The question is which of 14 crystals of four elements reaches an effective hole mass of 0.59 mₑ, within 0.08 mₑ. We answer it by calculating one candidate after the other with PBE in FLEUR. Before these calculations, the structures were relaxed with a different method, PBEsol. Below is the band gap of each candidate, taken from earlier calculations.

```
candidate    structure  band gap (eV)
SiGeSn2O8         P2/m          1.505
YGa2InO6         P-3m1          1.991
Y2ScGaN4          R-3m          0.581
Al3GaSb2As2       Cmm2          0.462
ZrTiPb2O6         I4/m          2.094
YSc2Al3N6         C2/m          0.712
MgCdHgTe3         P3m1          0.383
Al2Ga2SbAs3      P-4m2          0.727
Si2SnPbO8         Pmmm          0.883
Sc2AlGaN4         P3m1          2.780
CsSr2AsCl2       P-6m2          0.556
KTiCuN2          P-4m2          1.052
ZnBeTeSe          P3m1          1.427
MgZn2CdO4        I-42m          0.909
```

To choose the next candidate, we use a trend seen in earlier results for crystals of four elements: where the band gap is larger, the effective hole mass is mostly larger as well.

We begin with YSc2Al3N6, for which the calculation gives 0.29 mₑ.

Too low, then, and so the next candidate should have a larger band gap. We take MgZn2CdO4 (0.909 eV) and find 0.57 mₑ.

MgZn2CdO4 meets the target with 0.57 mₑ, close enough to 0.59 mₑ, after two runs.